We searched for the biaxial strain in the (100) plane that brings the density of HgCdTe2 (P-4m2) to 6.92 g/cm³ within 0.01 g/cm³, calculating each setting with PBEsol in VASP 6.6.1. Calculations are available only at -1, 0, +1 and +2 %, so the answer is limited to these settings.

We started at 0 %, which gives 6.85 g/cm³.

So far the result is too low. Because stretching a crystal usually lowers its density, the search continued with −1 % and obtained 6.92 g/cm³. The target, 6.92 g/cm³, is thus reached within the tolerance after two runs, and the search ends.